**Minimum direct gap of RbBr (rock salt) as a function of biaxial strain in the (001) plane**

The workflow varies the biaxial strain in the (001) plane for RbBr (rock salt). It stops when the calculated minimum direct gap is within 0.007 eV of 4.786 eV. All runs use r2SCAN in Quantum ESPRESSO. Before these calculations, the structures had been relaxed with PBEsol. The available settings are limited to -1, 0, +1 and +2 %.

At 0 %, the first run gives 4.845 eV. The result lies above the target. The direction of change is not yet known. The next run, at +2 %, gives 4.737 eV. The linear estimate through the two latest points is +1.1 %. Rounded to an available setting, this is +1 %. The calculation there gives 4.790 eV. The target of 4.786 eV is reached within the tolerance. The search stops after three runs.

The table below lists all runs described above, in the order in which they were made.

| strain (%) | minimum direct gap (eV) |
|---|---|
| 0 | 4.845 |
| 2 | 4.737 |
| 1 | 4.790 |